Which share of Ga replaced by In brings the formation energy of Al4Ga3As6P (Cm) to a set value?

We look for the share of Ga replaced by In that brings the formation energy of Al4Ga3As6P (Cm) to -0.398 eV/atom, with a tolerance of 0.003 eV/atom. Each run uses PBE in Quantum ESPRESSO 7.5. You can run the calculation only at 0, 33.3, 66.7 and 100 %.

At 100 %, the first calculation yields -0.379 eV/atom. The first value is too high, and the setting behind it already lies at the edge of the range. The remaining candidates all lie on one side, and 33.3 % comes next. It yields -0.414 eV/atom. A straight line through the two latest points meets the target at roughly 64 %. At 66.7 %, the nearest setting, the result is -0.399 eV/atom. With this result the search is complete.

All runs from the steps above appear in the next table, in the order in which they were made.

```
share replaced (%)	formation energy (eV/atom)
100	-0.379
33.3	-0.414
66.7	-0.399
```